Among 10 crystals of two elements, we look for a bulk modulus of 34.23 GPa, to within 6.00 GPa, running WC in SIESTA 5.4.2 for one candidate after another. Earlier calculations give the mean nearest-neighbour distance of each candidate:

```
candidate           mean nearest-neighbour distance (Å)
InBi (zinc blende)                                2.924
MgAl3 (Cmmm)                                      2.923
FeSi (CsCl type)                                  2.375
ZnO (zinc blende)                                 1.973
NaLi7 (Im-3m)                                     3.075
ZnTe (zinc blende)                                2.655
MgS (wurtzite)                                    2.464
AuPd (CsCl type)                                  2.746
SiGe3 (P-4m2)                                     2.437
Si7Ge (P-43m)                                     2.374
```

For crystals of two elements, a larger mean nearest-neighbour distance has mostly gone with a lower bulk modulus in earlier results. The choice is guided by that.

1. The first candidate is MgS, and its bulk modulus comes out as 55.40 GPa.
2. That is too high, so a crystal with a larger mean nearest-neighbour distance is next: ZnTe, whose mean nearest-neighbour distance is 2.655 Å. It gives 53.35 GPa.
3. Above target, so the search moves to a larger mean nearest-neighbour distance: AuPd at 2.746 Å gives 183.19 GPa.
4. Against expectation, AuPd lands further from the target. Clearly mean nearest-neighbour distance alone does not decide, and the search continues. With the value too high, NaLi7 is tried next for its larger mean nearest-neighbour distance of 3.075 Å. Result: 12.04 GPa.
5. Drawing a straight line through the last two points suggests a mean nearest-neighbour distance of roughly 3.032 Å, so InBi (2.924 Å) is next. It gives 36.40 GPa.

This is the crystal that was looked for. It meets 34.23 GPa, and the search needed five runs.